The density of TiMoN2 (P3m1) should reach 7.703 g/cm³ within 0.020 g/cm³. The biaxial strain in the (10-10) plane is varied to find the point. Method: PBEsol, program: Quantum ESPRESSO. The available settings are -4.5, -3, -1.5 and 0 %. No others can be run.

At −4.5 %, the first calculation gives 7.842 g/cm³.

Stretching a crystal usually lowers its density. The value so far is too high. So −3 % is tried next. It gives 7.710 g/cm³. This is close enough. The search is complete after two runs.